The volume per atom of CdS (wurtzite) is to be brought to 25.21 Å³, within 0.02 Å³, by varying the strain along [0001] under uniaxial stress. Each run is an r2SCAN calculation in the unnamed code. Runs are possible only at the following settings: -2, -1, 0, +1 and +2 %.

Starting at 0 %, the result is 25.40 Å³.

The result so far is too high. As stretching a crystal usually gives it more volume, the search moves to -1 %, which yields 25.31 Å³.

A linear estimate from the last two runs gives about -2.1 %. The next run uses the nearest setting, -2 %, and gives 25.22 Å³.

The result is close enough to 25.21 Å³, and the search is complete after three runs.